The question is which of 14 crystals that contain phosphorus reaches a Young's modulus of 67 GPa, to within 3 GPa. Each candidate is calculated in turn using MACE-MPA-0 in MACE 0.3.16. Earlier calculations provide the mean nearest-neighbour distance of each candidate, as listed below.

| candidate | structure | mean nearest-neighbour distance (Å) |
|---|---|---|
| Al3SbP2 | Imm2 | 2.423 |
| Ga3As2P | Imm2 | 2.415 |
| Al3AsPN | Cm | 2.116 |
| Al2GaB3P6 | P3m1 | 2.104 |
| Al4AsP2N | R3m | 2.219 |
| Al3As2P | P3m1 | 2.427 |
| Mg4PbBi2P2 | P4/mmm | 2.721 |
| Al8Sb4As3P | R3m | 2.496 |
| MgCdSi2As2P2 | C2 | 2.380 |
| MgZnPI | Pmm2 | 2.495 |
| Ba2Pd4SbAsP2 | I4mm | 2.697 |
| GaIn2As2P | Cm | 2.515 |
| Al3Ga3PN5 | Cm | 1.961 |
| GaIn2AsP2 | Cm | 2.515 |

The next candidate was chosen using a trend from earlier results for crystals that contain phosphorus: a larger mean nearest-neighbour distance mostly goes with a lower Young's modulus.

Starting with Al2GaB3P6, the calculated Young's modulus is 107 GPa. Because this is too high, we move to a larger mean nearest-neighbour distance and calculate MgCdSi2As2P2, whose mean nearest-neighbour distance is 2.380 Å. This gives 71 GPa. A linear estimate from the last two results points to a mean nearest-neighbour distance of about 2.411 Å. The closest remaining candidate is Ga3As2P, with 2.415 Å, which gives 101 GPa. Against the rule of thumb, Ga3As2P gives a result further from the target. The mean nearest-neighbour distance alone therefore does not decide the outcome, and the search goes on. Since the value is too high, the next candidate is GaIn2As2P, with a larger mean nearest-neighbour distance of 2.515 Å. Its result is 68 GPa. The result matches the target of 67 GPa within the tolerance, so this crystal is the one sought.